A target band gap among crystals of three elements

The target is a band gap of 1.533 eV, with a tolerance of 0.200 eV. There are 8 crystals of three elements to choose from. Each band gap comes from a PBEsol0 calculation in VASP. The structures used here come from an earlier relaxation with PBEsol. The mean atomic mass is already known for each candidate. It is listed below.

```
candidate,structure,mean atomic mass (u)
Mg2Hg3Te5,Imm2,128.8
Na2Pd3Se4,Fddd,75.7
RbYO2,R-3m,51.6
Zn4TeS3,P-4m2,60.7
Ag8SO3,P-42m,78.6
Ce2ZrO6,P-3m1,51.9
Mg2Hg3O5,Imm2,73.0
BaZrO3,I4/mcm,55.3
```

Candidates are chosen with one trend in mind. In earlier results for crystals of three elements, those with a higher mean atomic mass mostly show a smaller band gap.

For BaZrO3, the first candidate, the band gap is 5.519 eV. The result is above the target. The next candidate should have a higher mean atomic mass. That is Mg2Hg3Te5, at 128.8 u, which gives 1.610 eV. This crystal reaches 1.533 eV within the tolerance. The search stops here.